In this example, the question is at which biaxial strain in the (001) plane the strain normal to the plane of MnCdSe2 (Cm) reaches −1.47 %, within 0.10 %. To answer it, we run calculations with PET-OMat-S in UPET 0.3.1. For this question, the allowed settings are -1.6, -0.8, +0.8 and +1.6 %. A run at any other setting is not possible.

The first calculation, at +0.8 %, gives −0.76 %.

So far the value is too high. Since a crystal that is stretched in a plane usually gets thinner across it, the next setting should lie on the side this points to, so we try +1.6 %. It gives −1.44 %. We are now within the tolerance, which ends the search after two runs.